## Finding a wanted minimum direct gap among crystals that contain aluminium

Among 12 crystals that contain aluminium, one with a minimum direct gap of 3.6 eV is sought. The tolerance is 0.1 eV. Candidates are calculated one after the other with revPBE in Quantum ESPRESSO. All structures had first been relaxed with PBEsol. Known values of the mean atomic mass for the candidates are these.

```
candidate          mean atomic mass (u)
AlGaIn2P4 (Cm)                     56.3
ScAlInN3 (Imm2)                    38.1
AlCuO2 (P6_3/mmc)                  30.6
AlGaAg6F12 (R-3m)                  48.6
Lu2YAlO6 (R32)                     56.2
Al4GaIn3O12 (R3)                   35.7
Al2GaB2N5 (R3m)                    21.5
AlGaO3 (P2_1)                      28.9
YScAl2N4 (Pmm2)                    30.5
AlGaB2N4 (P3m1)                    21.8
Al2GaAs2P (P3m1)                   50.8
AlGaAu6F12 (R-3m)                  75.3
```

The candidates are crystals that contain aluminium. For such crystals that contain aluminium, earlier results link a higher mean atomic mass with a smaller minimum direct gap in most cases. The choice relies on this link. First candidate: AlGaIn2P4. The calculation gives 1.2 eV. The value falls short. A lower mean atomic mass should help. AlGaB2N4 has 21.8 u and gives 3.0 eV. The result is too low. Next comes Al2GaB2N5, with a lower mean atomic mass of 21.5 u. Its value is 3.6 eV. This crystal is the one sought. The search ends.